Target: a band gap of 1.70 eV for GaInSe2 (single layer), within 0.01 eV. The setting varied is share of Ga replaced by Al, and each run uses PBEsol in VASP. No settings other than 0, 33.3, 66.7 and 100 % are available for calculation.

At 100 %, the first result is 1.99 eV. Too high at the first, end-of-range setting. That leaves settings on one side only. The next, 66.7 %, gives 1.93 eV. The last step went the right way but not far enough, so the next run is at 0 %. It gives 1.71 eV. The result is close enough to the target, and no further runs are needed.